Looking through crystals with the Heusler structure for the target bulk modulus

We go through 8 crystals with the Heusler structure one at a time, computing the bulk modulus with r2SCAN+rVV10 in VASP 6.6.1, until one lands within 8.00 GPa of 267.38 GPa.

The volumes per atom of the candidates come from earlier calculations and are listed below.

```
candidate  volume per atom (Å³)
Lu2MgAl                  22.839
AlRu2W                   14.079
Lu2MgIn                  24.424
TiAlRu2                  13.810
Lu2MgGa                  22.270
TaAlRu2                  14.477
AlRu2Mo                  13.998
Al2AuPd                  14.910
```

The choice follows a trend from earlier results: in crystals with the Heusler structure, the volume per atom and bulk modulus mostly move in opposite directions, so a larger volume per atom points to a lower bulk modulus. We start with AlRu2W and get 282.67 GPa. Above target, so a larger volume per atom is next: Al2AuPd (14.910 Å³) gives 164.48 GPa. The result lies below the target. Next is TaAlRu2, whose volume per atom is smaller (14.477 Å³), and it yields 265.67 GPa. That matches 267.38 GPa, and the search ends with this crystal after three runs.